Control of maximum zone-centre vibration frequency in HgSe (zinc blende) by share of Se replaced by Te

Problem: determine the share of Se replaced by Te that gives HgSe (zinc blende) a maximum zone-centre vibration frequency of 135.9 cm⁻¹ ± 2.0 cm⁻¹. Method: PBE, as run in Quantum ESPRESSO 7.5. The setting can take only the values 0, 25, 50, 75 and 100 %, and each run uses one of these.

A first calculation at 25 % gives 148.0 cm⁻¹. With the value above the target and no trend yet known, the next run is at 0 %. It yields 153.3 cm⁻¹. From a linear estimate based on the last two runs, the target should be reached at roughly 82 %. The nearest available setting is 75 %, so the next run is made there. It gives 135.9 cm⁻¹. The target is reached within the tolerance after three runs, and the search ends here.